Sought is the biaxial strain in the (11-20) plane at which BiFeO3 (R3c) has an effective electron mass of 1.915 mₑ (within 0.030 mₑ). Calculations with HISS in the unnamed plane-wave code are used for this. All structures had been relaxed beforehand, with HSE06. Only the settings -2, -1, 0, +1 and +2 % can be used for the runs.

The first run is made at 0 %, and 1.636 mₑ is obtained.
Too low a value is found, but one run does not show the direction. A second run at -1 % gives 1.493 mₑ.
A straight line through the last two runs reaches the target at about +2.0 %. The nearest available setting, +2 %, gives 1.914 mₑ.
With 1.914 mₑ at +2 %, the target is reached. The search took three runs.